Among 9 crystals that contain scandium, a crystal with an effective hole mass of 1.700 mₑ is sought, within a tolerance of 0.060 mₑ. Each candidate is calculated in turn, with AM05 in SIESTA 5.4.2. For each candidate, the band gap is available from earlier work and is summarised here.

```
candidate           band gap (eV)
ScGaO3 (R3c)                3.707
Ba2ScTaO6 (P4/mmm)          0.981
ScAlGaIn3N6 (Cm)            1.014
ScAlBi2O6 (P-6m2)           1.213
Sc2AlGaN4 (P-1)             0.925
ScGa3O6 (R3)                3.138
ScGaCu2O4 (P-3m1)           1.019
Sc2AlGa3N6 (Cm)             2.437
Sc2GaInS6 (P-3m1)           0.489
```

For crystals that contain scandium, previous results indicate that the effective hole mass is mostly larger when the band gap is larger. This is used to order the candidates.

1. Starting with ScAlGaIn3N6, the result was 0.409 mₑ.
2. Too low. Following the rule of thumb, ScGa3O6 was chosen next for its larger band gap of 3.138 eV, and it gave 1.937 mₑ.
3. A linear estimate from the last two results placed the target at a band gap of about 2.809 eV. The nearest candidate left was Sc2AlGa3N6 (2.437 eV), which gave 0.747 mₑ.

The search ends here without a match. On the results so far and the rule that guided the search, the wanted crystal should have a band gap between 2.437 eV and 3.138 eV, yet none of the untried candidates falls in that range. The closest result was that of ScGa3O6, at 1.937 mₑ.